This entry searches 10 sheets that contain bromine for an ionisation energy of 6.7 eV within 0.1 eV. Each candidate is calculated in turn with PBE+D3(BJ) in the unnamed plane-wave code. Earlier calculations provide the mean nearest-neighbour distance for all candidates, as shown here.

```
candidate                             form  mean nearest-neighbour distance (Å)
Nb2SeS3Br4                        2 layers                                 2.43
AuBr                              5 layers                                 2.49
CrBr2                             4 layers                                 2.53
CaCdBr4                           2 layers                                 2.82
LiBiBr2Cl2                        3 layers                                 2.68
HfBrN                         single layer                                 2.33
AlBr3                             2 layers                                 2.51
IrBr3                         single layer                                 2.50
CdBr2        parallel, Br over a deeper Br                                 2.80
NaLiNb2Br12                   single layer                                 2.55
```

Within sheets that contain bromine, earlier data link a larger mean nearest-neighbour distance with a higher ionisation energy in most cases. This guides the choice, and the rule is not applied beyond sheets that contain bromine.

First candidate: CaCdBr4, giving 7.4 eV.

The next candidate, LiBiBr2Cl2, has a smaller mean nearest-neighbour distance of 2.68 Å and gives 6.8 eV.

With this result the crystal meets the target of 6.7 eV, after two runs in all.